The runs below search 13 crystals of four elements for one with an elastic constant C13 of 24.1 GPa, within 6.0 GPa. Candidates are taken in turn, and each is calculated with PET-OMat-S in UPET 0.3.1. Earlier calculations supply the mean nearest-neighbour distance of the candidates, and the table below gathers these values.

\begin{tabular}{lrr}
\hline
candidate & structure & mean nearest-neighbour distance (Å) \\
\hline
InNi3AuBi & P3m1 & 2.663 \\
Sr2AgAuSb2 & P-6m2 & 3.013 \\
Cs2MgPbBr6 & P4/mmm & 3.013 \\
TiSi4GeN8 & I-4 & 1.773 \\
CaCoNiGe2 & I-4m2 & 2.513 \\
B7Sb2As2P3 & R3m & 2.045 \\
CoCuRhMo & I-4m2 & 2.602 \\
Ba2MnCoO5 & P4/mmm & 2.109 \\
BaSrIn4As4 & P-3m1 & 2.859 \\
Cs2MnNiI6 & P-3m1 & 3.065 \\
CdSn2Te2Se & P3m1 & 2.996 \\
Si5Ge3Sn3C5 & R3m & 2.092 \\
Co3MoSi3Ge & R3 & 2.342 \\
\hline
\end{tabular}

The choice of candidates followed a trend seen in earlier results for crystals of four elements, where a larger mean nearest-neighbour distance mostly comes with a lower elastic constant C13. The search starts with Cs2MnNiI6, whose elastic constant C13 comes out at 3.7 GPa. Since the value lies below the target, the search moves to a smaller mean nearest-neighbour distance and takes BaSrIn4As4 (2.859 Å), which yields 23.6 GPa. With this the search ended, since this crystal meets the target of 24.1 GPa, after two runs in total.